For SiO2 (Cmce), the strain along [010] under uniaxial stress required to bring the volume per atom to 17.54 Å³, within 0.01 Å³, was established by a series of PBEsol calculations with Quantum ESPRESSO. No runs are possible at settings other than 0, +0.5, +1 and +1.5 %.

The first calculation, performed at 0 %, yielded 17.41 Å³. The value obtained so far was too low. Since stretching a crystal usually gives it more volume, the search moved to +1 %, which gave 17.54 Å³. This is within the tolerance, and the search was therefore ended.